Screening crystals of space group Fm-3m for a wanted density of states near the Fermi level

Which of these 11 crystals of space group Fm-3m reaches a density of states near the Fermi level of 0.244 states/eV per atom (within 0.040 states/eV per atom)? We check one candidate after another with LDA (VWN) calculations in FLEUR. The crystal structures had been relaxed with r2SCAN before these calculations. We already have the mean atomic mass for each candidate, so we list it here:

| candidate | mean atomic mass (u) |
|---|---|
| Ni7Sb | 66.58 |
| Ir7Sb | 183.41 |
| Pd7Sb | 108.34 |
| CuPt7 | 178.64 |
| Zn2Ni6C | 54.99 |
| Rb2InCuF6 | 46.33 |
| Pt7Sb | 185.92 |
| CuAg7 | 102.33 |
| MgCd2TeO6 | 47.27 |
| InCu7 | 69.96 |
| Mg2CdH6 | 18.56 |

Earlier results for crystals of space group Fm-3m show that those with a higher mean atomic mass mostly have a higher density of states near the Fermi level. We use that to pick the next candidate.

Our first calculation is for Pt7Sb. The result is 1.127 states/eV per atom. That is too high. The next candidate, InCu7, has a lower mean atomic mass (69.96 u) and gives 0.240 states/eV per atom. The result falls inside the tolerance, so this crystal is the one we were after.